Finding the share of Hg replaced by Cd that gives HgSe (zinc blende) a chosen density

We want to find the share of Hg replaced by Cd at which HgSe (zinc blende) has a density of 5.260 g/cm³, within 0.100 g/cm³. To find it, we use calculations with PET-OMat-S, carried out in UPET. Calculations are available only at the following settings: 0, 25, 50, 75 and 100 %.

We start at 0 % and obtain 7.531 g/cm³. Since the first run already sat at one end of the range of settings and its value was too high, the remaining candidates all lie on one side of it. Of these, 50 % comes next, and it gives 6.437 g/cm³. The change was in the right direction but not large enough. So we move further, to 75 %, which gives 5.880 g/cm³. The direction was right, but the step was too small. A run further on, at 100 %, gives 5.314 g/cm³. The result lies within the tolerance, so no further runs are needed.